Which pressure puts the lattice parameter c of Co2Ni2Pd (R-3m) at 30.264 Å, within 0.050 Å? Calculations with EAM in LAMMPS settle it. Runs are only available at 0, 5, 10 and 20 GPa.

First run at 0 GPa, result 31.173 Å. The value is too high, and since pressure usually shortens the lattice parameters, the next run uses 10 GPa. It gives 30.665 Å. Drawing a straight line through the last two results gives about 17.9 GPa. At 20 GPa, the closest setting, the result is 30.240 Å. This is within the tolerance, and the search is done.